# Finding the biaxial strain in the (0001) plane that gives ScAlO3 (R3c) a chosen mean nearest-neighbour distance

The question here is at which biaxial strain in the (0001) plane the mean nearest-neighbour distance of ScAlO3 (R3c) reaches 1.921 Å, to within 0.002 Å. We answer it with PBEsol calculations in VASP 6.6.1. The set of possible runs is fixed: -1.6, -0.8, 0, +0.8 and +1.6 %.

The search begins with a run at 0 %, giving 1.913 Å.

The current value is too low. It is known that stretching a crystal usually moves its atoms apart, so +1.6 % is the sensible next step. The run at +1.6 % gives 1.931 Å.

From a straight line through the last two runs, the target should lie near +0.71 %. A run at +0.8 %, the nearest setting on offer, gives 1.922 Å.

That is close enough to the target of 1.921 Å, and the search stops after three runs.